# ZnCdTeSe (Pmm2): finding the biaxial strain in the (001) plane that gives a chosen phonon-limited electron mobility at 300 K

The task is to find the biaxial strain in the (001) plane that gives ZnCdTeSe (Pmm2) a phonon-limited electron mobility at 300 K of 836.25 cm²/(V s), to within 2.00 cm²/(V s). The phonon-limited electron mobility at 300 K is calculated with r2SCAN in VASP. Mobilities combine HSE06 bands (VASP) with GGA electron–phonon couplings (Quantum ESPRESSO). Only the settings 0, +1, +2 and +3 % can be computed.

Starting at 0 %, we obtain 865.95 cm²/(V s). The opening run sat at one end of the range of settings. Its value is too high. This leaves only the settings on one side. The search continues with +2 %, which yields 840.19 cm²/(V s).

The target is still ahead. The next setting, +3 %, gives 830.90 cm²/(V s). No available setting meets the target of 836.25 cm²/(V s). The two neighbouring settings +2 % and +3 % give results on either side of it. Both miss the tolerance. The nearest result is that of +2 %, which gives 840.19 cm²/(V s). Linear interpolation places the target at about +2.4 %.